### Searching among crystals that contain strontium for a given volume per atom

In this exercise, the volume per atom of 11 crystals that contain strontium is calculated candidate by candidate with PET-MAD-S 1.6 in UPET, until one is found at 18.22 Å³ within 0.70 Å³. Each candidate's mean atomic mass is known already, and the table below lists it.

```
candidate,mean atomic mass (u)
Sr4Al3InSn4 (P3m1),85.1
Sr2ZrTiO6 (Fm-3m),41.0
BaSrF4 (P4/mmm),50.2
BaSrZr2O6 (Amm2),50.3
Sr2MgWO6 (P4/mcc),47.9
SrLi4Se2Br2 (P4/mmm),48.1
SrCaSi (Pnma),51.9
SrTiO3 (P4mm),36.7
SrZn2N2 (P2/m),49.3
SrTi2PbO6 (P4/mmm),48.7
SrNi2As2 (I4/mmm),71.0
```

The choice is guided by a tendency seen in earlier results for crystals that contain strontium: a higher mean atomic mass mostly goes with a larger volume per atom.

1. Starting with SrTi2PbO6, we obtain 12.03 Å³.
2. This is too low, so a crystal with a higher mean atomic mass is taken next: SrCaSi, with a mean atomic mass of 51.9 u. It gives 30.24 Å³.
3. A linear estimate from the last two results places the target near a mean atomic mass of 49.8 u. The closest remaining candidate is BaSrF4, with 50.2 u. It yields 17.96 Å³.

This crystal is therefore the one sought, and the search ends here.